# FeNi (P4/mmm): shear strain between [001] and [100] required for a given mean nearest-neighbour distance

This search determined the shear strain between [001] and [100] at which the mean nearest-neighbour distance of FeNi (P4/mmm) equalled 2.4633 Å within 0.0010 Å, using TPSS in VASP. The runs were restricted to the following settings: 0, +1.2, +2.4 and +3.6 %.

At 0 %, the starting point, the result was 2.4875 Å. At the outermost setting, the first run had returned a value above the target. The search continued on the one remaining side with +2.4 %, which gave 2.4744 Å. A straight line through the last two runs reached the target at about +4.4 %. The nearest available setting, +3.6 %, gave 2.4638 Å. This lay within the tolerance, and no further settings were tried.